Finding a target density among crystals of space group P3m1 that contain palladium

Finding which of the 11 crystals of space group P3m1 that contain palladium has a density of 10.115 g/cm³, within 0.200 g/cm³, meant calculating the candidates one after the other, which I did with r2SCAN in the unnamed plane-wave code.

The mean atomic mass was known beforehand for all candidates, and I have listed it in the table below.

| candidate | mean atomic mass (u) |
|---|---|
| AuPdSnSb | 136.0 |
| InAuPd2Sn | 128.7 |
| InAuPdSb | 135.0 |
| CuAuPd2 | 118.3 |
| CuAuPd2Sn | 118.4 |
| CuPdSnSb | 102.6 |
| PdTeSe | 104.3 |
| InAuPd2 | 131.2 |
| InCuPd2 | 97.8 |
| CuPd2Sb | 99.5 |
| In3NiPd | 101.9 |

For crystals of space group P3m1 that contain palladium, earlier results show the mean atomic mass and density mostly rise together: where the mean atomic mass is higher, the density is mostly higher as well. That guided the choice.

I started with CuAuPd2, whose density came out at 13.220 g/cm³.

To bring the value down, the next candidate needed a lower mean atomic mass, so I took InCuPd2 (97.8 u), which gave 10.225 g/cm³.

That matches 10.115 g/cm³, so this crystal is the one the search was after.